### Finding the share of Cs replaced by Rb that gives CsCl (CsCl type) a desired lattice parameter c

Calculations with PBEsol in VASP 6.6.1 are used to determine the share of Cs replaced by Rb at which CsCl (CsCl type) reaches a lattice parameter c of 6.82 Å, allowing a deviation of 0.03 Å. Calculations are available only at 0, 33.3, 66.7 and 100 %, so the answer can be given only in terms of these settings.

The first setting tried is 0 %, which gives 7.05 Å. With the first run at one end of the range producing a value that was too high, only settings lying on one side were left to examine. Of these, 66.7 % came next, and the result was 6.88 Å.

From a straight line through the last two results, the target should be reached at about 90 %, and the run at the nearest available setting, 100 %, yields 6.74 Å. The search ends without a setting that meets the tolerance. The target of 6.82 Å lies between the results at the neighbouring settings 66.7 % and 100 %, yet neither comes close enough, the nearer being 66.7 % with 6.88 Å. A straight line between the two results would reach the target at about 81 %.